GeSn (zinc blende): which biaxial strain in the (110) plane gives a mean nearest-neighbour distance of 2.6101 Å, to within 0.0020 Å? Calculations with r2SCAN in GPAW 26.7.0 should answer this. The available settings are -2.25, -1.5, -0.75 and 0 %. No runs are possible between or beyond them.

Began at 0 % and got 2.6497 Å. -1.5 % next, because the value is too high and stretching a crystal usually moves its atoms apart. Result: 2.6225 Å.

Drawing a straight line through the last two points puts the target near -2.18 %. The closest setting on offer is -2.25 %. Result: 2.6098 Å. That meets the target of 2.6101 Å within tolerance. No further runs needed.